## HgTe (P3_221): the biaxial strain in the (0001) plane required for a prescribed band gap

For HgTe (P3_221), we searched for the biaxial strain in the (0001) plane yielding a band gap of 0.93 eV within 0.01 eV, with each run calculated at the r2SCAN level in the unnamed code. Runs can be carried out only at -0.5, 0, +0.5 and +1 %, with no intermediate settings.

A first calculation at 0 % gives a value of 0.97 eV. The result lies above the target. Because the direction of change is not yet known, a second run at +1 % was performed, which gives 1.05 eV. According to a linear estimate from the last two runs, the target is reached at about −0.50 %. At −0.5 %, the closest available setting, we find 0.93 eV. With this result inside the tolerance, the search stops, having taken three runs in total.

The following table gathers the complete set of runs from the preceding discussion, ordered as they were made.

```json
[
  {"strain (%)": 0, "band gap (eV)": 0.97},
  {"strain (%)": 1, "band gap (eV)": 1.05},
  {"strain (%)": -0.5, "band gap (eV)": 0.93}
]
```